# A search of crystals of space group R3m for a specified volume per atom

Which of 12 crystals of space group R3m has a volume per atom of 17.79 Å³, within 0.60 Å³? We calculated the volume per atom with r2SCAN in VASP, one candidate at a time. Below, each candidate is listed together with its known mean atomic mass.

<table>
<tr><th>candidate</th><th>mean atomic mass (u)</th></tr>
<tr><td>RbIO3</td><td>52.07</td></tr>
<tr><td>Co2PtRu2Si10</td><td>53.06</td></tr>
<tr><td>ZnHgSe2</td><td>105.98</td></tr>
<tr><td>PbZrO3</td><td>69.28</td></tr>
<tr><td>KPO3</td><td>23.61</td></tr>
<tr><td>InCdAsS</td><td>83.55</td></tr>
<tr><td>Ti5AlRuC3</td><td>40.34</td></tr>
<tr><td>Zr6GeSnC6</td><td>57.91</td></tr>
<tr><td>BaPH</td><td>56.44</td></tr>
<tr><td>Mg4PbTe4Se</td><td>89.38</td></tr>
<tr><td>MnPbTeS</td><td>105.45</td></tr>
<tr><td>NbSi3C4</td><td>28.15</td></tr>
</table>

The choice of candidates was guided by earlier results for crystals of space group R3m, in which a higher mean atomic mass mostly goes with a larger volume per atom.

For KPO3, the first candidate, the calculation yields 16.49 Å³. As the result falls short of the target, we turned to a crystal with a higher mean atomic mass, namely NbSi3C4 (28.15 u), which yields 11.31 Å³. The value for NbSi3C4 departs further from the target, against the expected trend, so the mean atomic mass evidently does not determine the outcome alone. With the value below the target, the search moved to Co2PtRu2Si10, a crystal with a higher mean atomic mass (53.06 u), which gives 14.07 Å³. Linear estimation from the two most recent results points to a mean atomic mass of about 86.63 u. Among the remaining crystals, Mg4PbTe4Se, with 89.38 u, is closest and gave 34.34 Å³. Fitting a straight line to the last two points, the target corresponds to a mean atomic mass near 59.73 u. Zr6GeSnC6, at 57.91 u, is the nearest candidate left and yields 17.64 Å³. This agrees with the target of 17.79 Å³ within the tolerance, so this crystal is the one sought, identified after five runs.